Target: a minimum direct gap of 3.07 eV within 0.05 eV, among 8 crystals of space group Fm-3m that contain oxygen. Each candidate was calculated individually with BEEF-vdW using VASP 6.6.1. Values of the formation energy from earlier calculations are collected below for all candidates.

| candidate | formation energy (eV/atom) |
|---|---|
| Ca2NbAlO6 | -3.04 |
| Mg2NbAlO6 | -2.46 |
| ScTaPb2O6 | -2.43 |
| K2TaNbO6 | -2.64 |
| NbAlPb2O6 | -2.22 |
| ScTaSn2O6 | -2.32 |
| Ca2ScTaO6 | -3.17 |
| Sr2NbAlO6 | -3.09 |

The choice of candidates relied on earlier results for crystals of space group Fm-3m that contain oxygen, in which the minimum direct gap is mostly smaller where the formation energy is higher.

The first candidate is NbAlPb2O6, with a minimum direct gap of 2.89 eV. To raise the result, a candidate with a lower formation energy was selected: ScTaSn2O6, with -2.32 eV/atom. It gives 2.03 eV. The result for ScTaSn2O6 moved away from the target, contrary to the rule of thumb, so the formation energy alone does not determine the outcome. The search was continued. Since the value falls short of the target, Ca2NbAlO6 was taken next because of its lower formation energy of -3.04 eV/atom. The result is 3.04 eV. This crystal meets the criterion, and the search stops here.